Finding the right share of P replaced by As for a chosen volume per atom in AlGa2In2P5 (Cm)

We want the share of P replaced by As at which AlGa2In2P5 (Cm) has a volume per atom of 22.14 Å³, to within 0.10 Å³, and we find it with PBEsol calculations in VASP 6.6.1. Results can be obtained for 0, 40, 60, 80 and 100 % and nothing in between.

To begin with, a run at 100 % gives 24.80 Å³. The opening run sat at one end of the range of settings, and its value was too high. With only one direction left to explore, we move to 80 %, which produces 24.22 Å³. The linear estimate from the last two runs is about 8 %. The nearest setting to that is 0 %, and the run there gives 22.13 Å³. That is within the tolerance, so the search ends here after three runs.